We want the strain along [0001] under uniaxial stress that brings the uniaxial stress of LaAl2Ge2 (P-3m1) to 0.757 GPa, to within 0.200 GPa. Calculations with PBEsol in VASP are used to find it. In this workflow the setting can take the values -2, -1, +1 and +2 % and nothing in between.

Our first setting is −1 %. The result is −0.863 GPa. The current value is too low. Since more stretching needs more tensile stress, the next setting has to lie on the side that corrects this, which is +2 %. It gives 1.559 GPa. From a straight line through the last two points, the target should lie near +1.0 %. The nearest setting we can use is +1 %, and it gives 0.800 GPa. Since this is close enough to 0.757 GPa, within the tolerance, no further runs are needed. The search took three runs in total.